PBEsol calculations in VASP are used to find the pressure at which AlAgO2 (P6_3/mmc) has a basal-plane lattice thermal conductivity at 300 K of 64.79 W/(m K), to within 1.00 W/(m K). Calculations can be done at 0, 2, 4 and 8 GPa only.

Starting at 0 GPa, the result is 44.98 W/(m K). With the first run at one end of the range and its value too low, there is only one direction left to search. 4 GPa comes next and yields 55.25 W/(m K). From a linear estimate, the target lies at about 7.7 GPa. Running the nearest setting, 8 GPa: 65.48 W/(m K). This meets the target within the tolerance, and no further runs are needed.